**Searching crystals that contain sodium for a wanted Debye temperature**

Among 10 crystals that contain sodium, which one reaches a Debye temperature of 554.42 K within 10.00 K? The Debye temperature is calculated for a single candidate at a time, using PBEsol in VASP.

For each candidate, the volume per atom is available from previous calculations and is listed below.

| candidate | structure | volume per atom (Å³) |
|---|---|---|
| KNaSb2O6 | R3 | 14.56 |
| CsRbNaYCl6 | F-43m | 29.84 |
| NaLiCl2 | P4/mmm | 19.40 |
| Ba2NaClO6 | Fm-3m | 12.97 |
| Na3LiF4 | Pm-3m | 11.51 |
| Na8SeS3 | Pm-3m | 23.52 |
| NaMnH3 | cubic perovskite | 10.08 |
| NaClO3 | P2_1/m | 13.92 |
| K3NaMg4Sb4 | I4mm | 30.37 |
| NaTi2BiO6 | P4/mmm | 11.51 |

Earlier results for crystals that contain sodium show that those with a larger volume per atom mostly have a lower Debye temperature, and we use this to guide the choice. Our first choice is Na3LiF4. Its Debye temperature is 522.71 K. Since this falls short, the next candidate should have a smaller volume per atom. We take NaMnH3, with 10.08 Å³, and get 550.33 K. With this result inside the tolerance, the search has found its crystal after two runs.